**Locating a specified shear modulus among crystals of 5 elements**

Objective: identify which of 14 crystals of 5 elements has a shear modulus of 26 GPa, within 3 GPa. The shear modulus is calculated with PBEsol in VASP, one candidate at a time. Mean nearest-neighbour distance for each candidate, from earlier calculations:

| candidate | structure | mean nearest-neighbour distance (Å) |
|---|---|---|
| Mg2Cd2Te2SeS | Pmm2 | 2.60 |
| CsRbNaYCl6 | F-43m | 2.84 |
| Al3Ga3Sb2As3P | Cm | 2.45 |
| Cd3HgTe2SeS | Cm | 2.63 |
| CsRbNa2Be2F8 | P3 | 1.85 |
| Al5GaAsPN4 | P3 | 1.98 |
| KBaNbPbO6 | F-43m | 2.19 |
| CaMgAlAgS4 | I-4 | 2.37 |
| LiCdAgSiSe4 | I-4 | 2.40 |
| CsRbAgSbCl6 | F-43m | 2.85 |
| Mg2ZnHgTe3S | Pmm2 | 2.58 |
| K4Na4AsPCl2 | Pm | 3.00 |
| Ba3Al3Si2GeH3 | R3 | 2.14 |
| BaSrNiMoO6 | F-43m | 2.11 |

Earlier results for crystals of 5 elements show that a larger mean nearest-neighbour distance mostly goes with a lower shear modulus. This guides the choice among crystals of 5 elements.

Starting with CsRbNaYCl6, the calculated shear modulus is 11 GPa. The result is below the target, so the next candidate has a smaller mean nearest-neighbour distance: Cd3HgTe2SeS, at 2.63 Å. It gives 14 GPa. To raise the value, a crystal with a smaller mean nearest-neighbour distance is taken: Al3Ga3Sb2As3P, at 2.45 Å. Its result is 38 GPa. By a linear estimate from the last two results, the target lies at a mean nearest-neighbour distance near 2.54 Å. Mg2ZnHgTe3S, at 2.58 Å, is the closest remaining candidate and gives 15 GPa. Search closed without a match. The results so far and the search rule place the wanted crystal at a mean nearest-neighbour distance between 2.45 Å and 2.58 Å. None of the untried candidates falls in that interval. Closest result: Mg2ZnHgTe3S, at 15 GPa.